Calculations with rev-vdW-DF2 in CP2K, one candidate at a time, look for an effective electron mass of 0.139 mₑ within 0.020 mₑ among 11 crystals that contain tin. Below are the minimum direct gaps of all candidates, as calculated earlier.

```
candidate,minimum direct gap (eV)
KSnP (P6_3mc),0.7
Sn3N4 (I-43d),0.4
PtSnS4 (P3m1),1.3
HfSn2Se3S3 (P3m1),0.8
Mg2SiSnAs4 (I-4),0.8
ZnSnO3 (R3c),0.9
SrSnO3 (Imma),1.5
GeSnS4 (I4_1/a),0.9
SnBrCl (Cmmm),2.1
Zr3SnO8 (Amm2),2.8
GeSnS2 (R3m),0.3
```

The search is guided by earlier results for crystals that contain tin: where the minimum direct gap is larger, the effective electron mass is mostly larger as well.

Candidate 1 is Mg2SiSnAs4, with an effective electron mass of 0.073 mₑ.

Since the target is undershot, the next candidate is ZnSnO3, whose minimum direct gap is larger at 0.9 eV, and it returns 0.157 mₑ.

Match found after two runs: this crystal meets 0.139 mₑ within tolerance.